### Screening of films with (11-20) faces for a given ionisation energy

Calculations with revTPSS in VASP are used to find which of 14 films with (11-20) faces has an ionisation energy of 5.46 eV to within 0.07 eV, treating one candidate at a time. The geometries were not optimized with the present method. They had been relaxed with r2SCAN in advance. Values of the band gap from earlier calculations are available for all candidates and are collected below.

| candidate | crystal structure | film | band gap (eV) |
|---|---|---|---|
| AgHF2(11-20) | R-3m | 3.7 Å | 2.7 |
| MgScGaO4(11-20) | R3m | 6.6 Å | 3.4 |
| Al4SbAsP2(11-20) | R3m | 8.1 Å | 1.0 |
| LiBC(11-20) | P6_3/mmc | 6.9 Å | 1.2 |
| MgHgTe2(11-20) | R3m | 9.2 Å | 1.5 |
| Al3In2P5(11-20) | R3m | 4.0 Å | 2.2 |
| Mg4Se3S(11-20) | P-6m2 | 11.1 Å | 2.5 |
| InSb(11-20) | wurtzite | 9.2 Å | 1.1 |
| AlGa2In2Sb5(11-20) | R3m | 9.0 Å | 0.8 |
| KNO3(11-20) | R3m | 11.0 Å | 3.3 |
| B3SbAs2(11-20) | P3m1 | 3.5 Å | 1.1 |
| ScAl2InN4(11-20) | P3m1 | 8.3 Å | 1.5 |
| NaTaN2(11-20) | R-3m | 9.3 Å | 1.6 |
| SnPb2Se3(11-20) | P-3m1 | 4.3 Å | 1.4 |

Earlier results for films with (11-20) faces show that those with a larger band gap mostly have a higher ionisation energy. This guides the choice of candidates.

1. Beginning with Al4SbAsP2(11-20), the calculation yields an ionisation energy of 5.22 eV.
2. Since the value falls short of the target, the next candidate should have a larger band gap. The calculation for LiBC(11-20), whose band gap is 1.2 eV, gives 4.44 eV.
3. The result for LiBC(11-20) moved away from the target, contrary to the rule of thumb, which shows that the band gap is not the only factor. The search continues. To bring the result up, a candidate with a larger band gap is needed. The next calculation is for Mg4Se3S(11-20), with a band gap of 2.5 eV, and gives 5.40 eV.

This satisfies the tolerance, so the crystal is the one sought. The search required three runs in total.